Using LAMMPS and spline MEAM, we sought the strain along [110] under uniaxial stress at which the uniaxial stress of Si (diamond) comes to −1.58 GPa, with a tolerance of 0.20 GPa. Runs are available only at -2.4, -1.2, +1.2 and +2.4 %.

A first calculation at +2.4 % yields 3.24 GPa. +1.2 % is run next, because the value is too high and more stretching needs more tensile stress. It gives 1.66 GPa. A linear estimate from the last two runs puts the target at about −1.3 %, so we run the closest setting, −1.2 %, and get −1.24 GPa. Continuing in the same direction to −2.4 % gives −2.02 GPa, since the last step was not enough. No available setting reaches −1.58 GPa within tolerance. It lies between the results for the neighbours −2.4 % and −1.2 %, of which −1.2 % is closer, with −1.24 GPa. A straight line between them gives about −1.7 %.